# Target mean nearest-neighbour distance of GaInSeS (P3m1): scan over biaxial strain in the (0001) plane

Calculations with LDA in GPAW 26.7.0 were used to find the biaxial strain in the (0001) plane giving GaInSeS (P3m1) a mean nearest-neighbour distance of 2.485 Å, within 0.002 Å. Only the settings 0, +1.2, +2.4 and +3.6 % were available for the runs.

The run at 0 % came first and gave 2.474 Å. The value so far was too low. Since stretching a crystal usually moves its atoms apart, the next run used +2.4 %, which gave 2.495 Å. A linear estimate from the last two runs put the target at about +1.3 %. The run was made at +1.2 %, the nearest available, and gave 2.485 Å. The result fell within the tolerance, and no further runs were needed.